## Adjustment of share of Al replaced by Ga to set the density of AlIn3N4 (P3m1)

Problem: find the share of Al replaced by Ga at which the density of AlIn3N4 (P3m1) reaches 6.438 g/cm³ within 0.030 g/cm³. The density is calculated with PBEsol in Quantum ESPRESSO 7.5. Only the settings 0, 33.3, 66.7 and 100 % can be computed.

A first calculation at 0 % returns 6.275 g/cm³. An extreme setting was used first and gave a value below the target. The search is thus confined to the settings on the opposite side, of which 66.7 % is taken next. It yields 6.617 g/cm³.

Assuming a straight line through the last two results, the target lies near 32 %. The run is made at the closest available setting, 33.3 %, and gives 6.447 g/cm³. With this result the target of 6.438 g/cm³ is reached within the tolerance, and the search stops.